Our task is to find, among 12 indium-doped crystals, a crystal whose substitution energy is 1.42 eV, within 0.20 eV. Each candidate is calculated in turn with LDA, using VASP. We start from values of change in volume per atom that were already calculated for every candidate:

```
candidate,crystal structure,defect,change in volume (%)
ZnCd3S4,P-43m,"In-doped, cell of 32 atoms",1.208
HfGeO4,Cmmm,"In-doped, cell of 24 atoms",4.096
SiGeSn2O8,C2/m,"In-doped, cell of 36 atoms",0.945
NiSnSb2,R3m,"In-doped, cell of 28 atoms",-0.325
MgZn2CdO4,Pmm2,"In-doped, −3% biaxial strain in the (100) plane, cell of 32 atoms",0.414
SiC,zinc blende,"In-doped, cell of 54 atoms",1.767
Sn2TeSe,R-3m,"In-doped, cell of 28 atoms",-0.475
BaZrO3,cubic perovskite,"In-doped, cell of 35 atoms",-0.194
MgGeN2,Pna2_1,"In-doped, cell of 32 atoms",2.650
SnSiO4,Cmmm,"In-doped, cell of 24 atoms",1.351
Ge3Sn3N8,Pm,"In-doped, cell of 28 atoms",0.677
Ge5Sn,P3m1,"In-doped, cell of 24 atoms",-0.427
```

We let earlier results for indium-doped crystals guide the choice. In those, a larger change in volume per atom mostly came with a higher substitution energy.

1. Our first candidate, In-doped Sn2TeSe, has a substitution energy of 0.19 eV.
2. This is too low, so we turn to a crystal with a larger change in volume per atom: In-doped Ge3Sn3N8, whose change in volume per atom is 0.677 %. It gives 1.55 eV.

This is the crystal we were looking for, and the search ends here after two runs.